### Finding the biaxial strain in the (0001) plane at which Ni7Si4 (P-6m2) reaches a target density

This section seeks the biaxial strain in the (0001) plane that brings the density of Ni7Si4 (P-6m2) to 7.25 g/cm³, within 0.01 g/cm³. The calculations are done with LDA in CP2K 2026.2. Within this work, runs are possible at -0.5, 0, +0.5 and +1 % and at no other settings.

Starting at 0 %, the calculation gives 7.30 g/cm³. It is known that stretching a crystal usually lowers its density. With the present value too high, the next run therefore uses +1 %, which yields 7.20 g/cm³. Linear estimation from the last two runs gives about +0.50 %. Of the available settings, +0.5 % lies nearest, and it yields 7.25 g/cm³. This is within the tolerance, so the search ends here.